Control of phonon-limited electron mobility at 300 K normal to the strained plane in SiGe (zinc blende) by biaxial strain in the (001) plane

The aim is to find the biaxial strain in the (001) plane that brings the phonon-limited electron mobility at 300 K normal to the strained plane of SiGe (zinc blende) to 1494.4 cm²/(V s) with a tolerance of 30.0 cm²/(V s). Calculations are carried out at the PBEsol level in Quantum ESPRESSO. The mobility also draws on other calculations: HSE06 bands from VASP, and GGA electron–phonon couplings from Quantum ESPRESSO. The settings considered here are limited to -1.5, -1, -0.5 and 0 %.

A first run is performed at 0 % and gives 875.4 cm²/(V s). The starting setting lay at the end of the available range and produced a value that was too low. Only settings on one side are thus admissible, and -1 %, tested next, gives 1571.9 cm²/(V s). Since the target falls between the values obtained at -1 % and 0 %, an intermediate setting, -0.5 %, is chosen next. It gives 1495.5 cm²/(V s). Agreement with 1494.4 cm²/(V s) is thus achieved within the tolerance, concluding the search after three runs.